Search among crystals of space group P4/mmm that contain oxygen for a wanted elastic constant C33

Here the question is which of 10 crystals of space group P4/mmm that contain oxygen reaches an elastic constant C33 of 179 GPa within 7 GPa, answered by calculating one candidate at a time with PBE in VASP 6.6.1. Each candidate's formation energy has been obtained in earlier calculations. The values are summarised in the following table.

```
candidate  formation energy (eV/atom)
Rb2Sn2O5                      -1.4453
TiPbSO2                       -1.7323
NaLaHf2O6                     -3.2712
SrCaGe2O6                     -2.1736
RbNaTa2O6                     -2.6142
NaLaTi2O6                     -3.0606
BaHfAl2O6                     -2.8592
NaLaSn2O6                     -2.0738
Ba2ZrHfO6                     -3.3370
NaLaZr2O6                     -3.1727
```

The choice of candidates was guided by earlier results for crystals of space group P4/mmm that contain oxygen, in which those with a higher formation energy mostly show a lower elastic constant C33.

The first candidate is NaLaZr2O6, with a calculated elastic constant C33 of 316 GPa.

Too high. A crystal with a higher formation energy is chosen, TiPbSO2 (-1.7323 eV/atom), and gives 161 GPa.

From a straight line through the two most recent results, the target corresponds to a formation energy of roughly -1.8996 eV/atom. The nearest remaining candidate, NaLaSn2O6 (-2.0738 eV/atom), gives 268 GPa.

No crystal meeting the criterion was found. Taken together, the computed results and the search rule place the required formation energy between -2.0738 eV/atom and -1.7323 eV/atom, and none of the candidates not yet computed lies in this window. The nearest value obtained was 161 GPa, for TiPbSO2.